Search over biaxial strain in the (11-20) plane for a target volume per atom of Si2GeSn (P3m1)

This section finds the biaxial strain in the (11-20) plane giving Si2GeSn (P3m1) a volume per atom of 24.099 Å³, within 0.040 Å³, using r2SCAN calculations in VASP. The permitted settings are 0, +0.8, +1.6 and +2.4 %. No other values can be requested.

Starting value: 23.890 Å³ at 0 %. Value so far: too low. Physically, stretching a crystal usually gives it more volume. The search therefore moves to +0.8 %, with the result 24.119 Å³. The result matches 24.099 Å³ within the tolerance. The search ends after two runs.